We want to find, among 17 crystals that contain phosphorus, a crystal whose mean nearest-neighbour distance is 2.20 Å, allowing 0.04 Å. The mean nearest-neighbour distance is calculated for one candidate after another with PBEsol in VASP 6.6.1.

We already know the mean atomic mass of all candidates, as follows.

| candidate | structure | mean atomic mass (u) |
|---|---|---|
| Al2Ga4Sb3P3 | P3m1 | 65.9 |
| AlGa2InPN3 | Pm | 44.3 |
| Al3Ga2As2P3 | R3m | 46.3 |
| AlGaIn2AsP3 | Amm2 | 61.8 |
| LaGdP2O8 | I-4m2 | 40.5 |
| V3WP4 | P-3m1 | 57.6 |
| K4AgAuSbP | Cm | 76.7 |
| Ta2NbPO2 | Pm | 86.3 |
| Ga4AsP2N | R3m | 53.7 |
| Al4Bi2SbP | Pmm2 | 84.8 |
| Al5As2P3 | C2 | 37.8 |
| LaFePO | P4/nmm | 60.4 |
| MgInPO5 | P2_1/c | 31.3 |
| Ga3AsP2 | Cc | 57.7 |
| In4SbAsP2 | R3m | 89.7 |
| LiMgP | Pnma | 20.7 |
| LiFePO4 | Pnma | 22.5 |

For crystals that contain phosphorus, earlier results suggest that where the mean atomic mass is higher, the mean nearest-neighbour distance is mostly larger as well. That points us toward the next candidate.

For LiFePO4, the first candidate, the mean nearest-neighbour distance is 1.69 Å.

Too low. The next candidate, Ga4AsP2N, has a higher mean atomic mass of 53.7 u and gives 2.22 Å.

The search is complete after two runs, since this crystal meets the requirement.